# Target effective electron mass among crystals of space group P4/mmm

This page records a search among 10 crystals of space group P4/mmm for an effective electron mass of 0.302 mₑ, within 0.020 mₑ. Each candidate is calculated in turn with HSE06 in VASP.

The band gap of each candidate, known from earlier calculations, is listed in the table below.

\begin{tabular}{lr}
\hline
candidate & band gap (eV) \\
\hline
CsRbPb2Br6 & 2.329 \\
NaSr2AuO4 & 3.170 \\
Sr2LiAuO4 & 3.042 \\
SrMgO2 & 3.406 \\
KMg4As2P & 1.808 \\
Pb2TeSe & 0.557 \\
LaLuAl2O6 & 4.739 \\
CeSnO4 & 2.077 \\
NaMg4As2P & 1.380 \\
LaYAl2O6 & 4.621 \\
\hline
\end{tabular}

For crystals of space group P4/mmm, earlier results indicate that the effective electron mass is mostly larger when the band gap is larger. This trend was applied when selecting candidates.

The first candidate is LaLuAl2O6, for which 0.454 mₑ is obtained. With the result above the target, SrMgO2 is calculated next, as its band gap of 3.406 eV is smaller. This yields 0.302 mₑ. This crystal matches the target of 0.302 mₑ within the tolerance and is taken as the result of the search.